For Al2SbAs (P3m1) I wanted the share of As replaced by P at which the lattice parameter a reaches 4.107 Å, within 0.005 Å. I searched for it with SevenNet-0+D3(BJ) calculations in SevenNet. The settings are limited to 0, 33.3, 66.7 and 100 %, so any run has to use one of them.

At 0 %, the first run gave 4.144 Å. The first run, made at the limit of the available settings, produced a value that was too high. All remaining candidates therefore lay on one side of it, and of these I took 33.3 %, which gave 4.109 Å. Since this lies within the tolerance, no further runs were needed. The search took two runs in total.